Finding the biaxial strain in the (010) plane that gives Si3Ge2SnC2 (Pm) a chosen volume per atom

At which biaxial strain in the (010) plane does the volume per atom of Si3Ge2SnC2 (Pm) reach 16.69 Å³, within 0.03 Å³? Calculations with SevenNet-0 in SevenNet answer this. Runs can be made at -1.6, -0.8, 0, +0.8 and +1.6 % only.

A first calculation at 0 % yields 16.57 Å³.

The last result was too low. In general, stretching a crystal usually gives it more volume. This led to +0.8 % as the next setting, with a result of 16.70 Å³.

The result lies within the tolerance. No further runs were needed.